This example shows how to search 8 crystals of space group P4/mmm for an effective hole mass of 2.22 mₑ, to within 0.07 mₑ, by calculating the effective hole mass of one candidate at a time with LAK in VASP 6.6.1. The crystal structures used here had already been relaxed with PBE, which is a different method.

Here is the minimum direct gap of each candidate, as found in earlier calculations.

| candidate | minimum direct gap (eV) |
|---|---|
| Ti2Ge3SnO9 | 2.6 |
| Hf3SnPb2O9 | 2.8 |
| HfAl2SnO6 | 2.8 |
| Ba3Ti2SnO9 | 2.5 |
| Ti3SnPb2O9 | 1.8 |
| HfAl2GeO6 | 2.9 |
| BaHfAl2O6 | 3.0 |
| CsPbBr2Cl | 2.5 |

We can use earlier results for crystals of space group P4/mmm here: those with a larger minimum direct gap mostly have a larger effective hole mass, so this guides the choice.

We start with Ba3Ti2SnO9, whose effective hole mass comes out as 1.25 mₑ.

Since the value is too low, we look for a larger minimum direct gap. BaHfAl2O6 has 3.0 eV, and its result is 2.22 mₑ.

That is within the tolerance. BaHfAl2O6 has the required value, 2.22 mₑ, found in two runs.